# Tuning the electron affinity of SiC (wurtzite) by thickness of a hydrogen-capped film with (11-20) faces

For SiC (wurtzite), we search for the thickness of a hydrogen-capped film with (11-20) faces that gives an electron affinity of 1.181 eV within 0.020 eV. The runs use PBE0@PBE in GPAW 26.7.0. The structures come from an earlier relaxation with PBE. Calculations are available only at 4.6, 6.2, 7.7 and 9.3 Å.

The first run, at 7.7 Å, gives 1.404 eV.
This is too high. One run does not show which way to go. A second run at 4.6 Å gives 1.106 eV.
The results at 4.6 Å and 7.7 Å lie on either side of the target. A run at 6.2 Å gives 1.180 eV.
The target is reached within the tolerance. In total, three runs were made.